Calculations with PBEsol in VASP are run on 9 films that contain indium in turn. The aim is a surface energy of 2.0 J/m². The tolerance is 0.1 J/m². For each candidate, the mean nearest-neighbour distance is already known from earlier calculations. The table shows these values.

| candidate | crystal structure | film | mean nearest-neighbour distance (Å) |
|---|---|---|---|
| In3SbPN(11-20) | P3m1 | 6.1 Å | 2.38 |
| Ga3In2P5(11-20) | R3m | 5.9 Å | 2.39 |
| Ga2InSbP2(11-20) | P3m1 | 6.1 Å | 2.45 |
| YInN2(110) | P4/mmm | 7.2 Å | 2.32 |
| In2Ge(110) | antifluorite | 7.2 Å | 2.90 |
| Al2GaIn3As3P3(010) | Cm | 12.3 Å | 2.42 |
| LiInO2(11-20) | R-3m | 4.8 Å | 2.01 |
| AlGaInN3(001) | P2_1 | 14.7 Å | 1.92 |
| Sc2Al2InN5(100) | C2/m | 4.4 Å | 1.95 |

For films that contain indium, earlier results show a trend. Where the mean nearest-neighbour distance is larger, the surface energy is mostly lower. The choice of candidates follows this trend.

The search begins with LiInO2(11-20), which gives a surface energy of 1.5 J/m². This result is too low. The next candidate therefore has a smaller mean nearest-neighbour distance. It is AlGaInN3(001), with a mean nearest-neighbour distance of 1.92 Å. Its result is 2.0 J/m². This crystal is the one that was looked for. The search ends here.